There are 12 crystals of space group P1 to choose from, and the target is a minimum optical phonon frequency of 88.39 cm⁻¹, within 4.00 cm⁻¹. Each candidate gets its own SevenNet-l3i5+D3(BJ) calculation in SevenNet. For every candidate, the bulk modulus is known from previous calculations:

| candidate | bulk modulus (GPa) |
|---|---|
| ZrHfSi2N4O2 | 100 |
| YTaBr7F | 12 |
| YTaIBr7 | 12 |
| HfSi2PbN4O2 | 92 |
| Mg3Ti2ZnSi2O12 | 100 |
| ZrHf3O8 | 175 |
| ZrNb2Si3O12 | 37 |
| ZrHf2Si3O12 | 38 |
| Si11GeN16 | 219 |
| HfTiSi2N4O2 | 101 |
| Mg3ZnSi2Sn2O12 | 104 |
| ZrSi3Sn2O12 | 32 |

Among crystals of space group P1, a higher bulk modulus has mostly gone together with a higher minimum optical phonon frequency in earlier results, and that pattern guides the search.

A calculation for HfTiSi2N4O2 opens the search and yields 123.66 cm⁻¹. Above the target, then. Next in line is ZrHf2Si3O12, chosen for its lower bulk modulus of 38 GPa, and it gives 32.74 cm⁻¹. A straight line through the last two results puts the target at a bulk modulus of about 77 GPa. Of the candidates left, HfSi2PbN4O2 comes nearest (92 GPa), and it gives 89.59 cm⁻¹. This crystal fits, and the search ends here.